Among 8 crystals that contain antimony, one with a shear modulus of 44.3 GPa is sought. The tolerance is 1.0 GPa. Calculations run one by one with VASP 6.6.1 and LAK.

Earlier calculations provide the mean nearest-neighbour distance for all candidates. The table gives them.

```
candidate    structure  mean nearest-neighbour distance (Å)
Ca3SbAs           Pmm2                               3.0195
Al4SbAs3         P-43m                               2.5264
Al3Sb2As          P3m1                               2.5961
AlSb          wurtzite                               2.7111
Al4SbAs3          Pmm2                               2.5129
AlSb       zinc blende                               2.7138
Al4Sb3As         P-43m                               2.6041
Mg3Sb2           P-3m1                               2.9096
```

Among crystals that contain antimony, a larger mean nearest-neighbour distance mostly goes with a lower shear modulus. This rule comes from earlier results. It is used to pick the next candidate. First, AlSb (zinc blende) is calculated. It gives 33.8 GPa. The target is higher. Hence Al4SbAs3 (P-43m) is tried, whose mean nearest-neighbour distance is smaller at 2.5264 Å. Its value is 43.6 GPa. The crystal matches the target within the tolerance. No further candidates are needed.